A search by effective hole mass among crystals of four elements

We search 12 crystals of four elements for an effective hole mass of 0.252 mₑ, within 0.020 mₑ. The calculations use GLLB-SC in GPAW. One candidate is done at a time. Structures: relaxed first with LDA, a separate method. Each candidate has a known minimum direct gap from earlier work. The values are these:

\begin{tabular}{lrr}
\hline
candidate & structure & minimum direct gap (eV) \\
\hline
Sc2AlGaO6 & P-6m2 & 6.12 \\
ZnPbTeSe & P3m1 & 1.65 \\
Zn5CdSe3S3 & Cm & 2.32 \\
GaBSbP & P3m1 & 1.33 \\
CsPbBr2F & P4/mmm & 3.02 \\
Al3GaSbAs3 & Cm & 1.80 \\
Mg3Cd4HgS8 & Pm & 2.79 \\
Zn5CdHg2S8 & Pm & 2.18 \\
CdPbTeSe & P3m1 & 1.75 \\
Zn5CdHg2Te8 & Pm & 1.18 \\
NaTi2BiO6 & P4mm & 4.51 \\
Be3CdSe3S & R3m & 4.25 \\
\hline
\end{tabular}

Among crystals of four elements, earlier results link the two properties. When the minimum direct gap is larger, the effective hole mass is mostly larger. The choice follows this.

The search begins with Zn5CdHg2Te8, whose effective hole mass is 0.194 mₑ. Too low. Next comes a crystal with a larger minimum direct gap, GaBSbP (1.33 eV). Result: 0.248 mₑ. That is close enough to 0.252 mₑ. This crystal is the answer.